### Searching crystals of space group Pm for a target volume per atom

We have 17 crystals of space group Pm and want the one whose volume per atom is 25.777 Å³, within 0.600 Å³. Each candidate gets its own PBE+D3(BJ) calculation in VASP, one after another.

For every candidate the mean atomic mass is already known, and here it is:

```
candidate,mean atomic mass (u)
WMo3Te8,124
SnPb3O4,101
ReMoTe2S2,100
VSnSe2S2,65
MgCdSn2O4,55
ZrTaW2Se5S3,94
Cd2Bi2BrClO4,82
Bi2Sb2TeSe4S,114
Zr2Hf2Te3Se5,110
W2Mo2TeSe7,103
Bi4Sb4Te11Se,140
ZrV3Te2Se6,81
InSb3Te6,125
TaGaAs2Br2,93
CdGeI4,115
Ta2NbWSe2S6,82
VMo3Se2S6,57
```

Earlier results for crystals of space group Pm show that a higher mean atomic mass mostly goes with a larger volume per atom, and we use that to pick the next candidate.

First up is SnPb3O4, which gives 18.894 Å³. Since that is too low, InSb3Te6, with a higher mean atomic mass of 125 u, is next. Result: 31.148 Å³. A straight line through the last two results puts the target at a mean atomic mass of about 114 u. Among the candidates left, Bi2Sb2TeSe4S comes nearest with 114 u, and it gives 27.801 Å³. The linear estimate from the last two results is a mean atomic mass of about 107 u. Of those left, Zr2Hf2Te3Se5 is nearest, with 110 u, and it comes out at 25.992 Å³. With that result, close to 25.777 Å³, this crystal is the one the search was looking for.